We want to find the pressure at which AlB5P6 (Amm2) has a lattice parameter a of 6.7234 Å, to within 0.0500 Å, using GFN1-xTB calculations in tblite 0.8.0. Calculations are available only at the following settings: 0, 1.5, 3 and 6 GPa.

Starting at 0 GPa, the result is 7.1910 Å. With the result too high, we can rely on a simple physical fact: pressure usually shortens the lattice parameters. The setting that this suggests next is 3 GPa, and it gives 6.4674 Å. A linear estimate from the last two points puts the target near 1.9 GPa, so we run at 1.5 GPa, the closest setting, and obtain 6.7410 Å. That is close enough to the target of 6.7234 Å, and the search stops.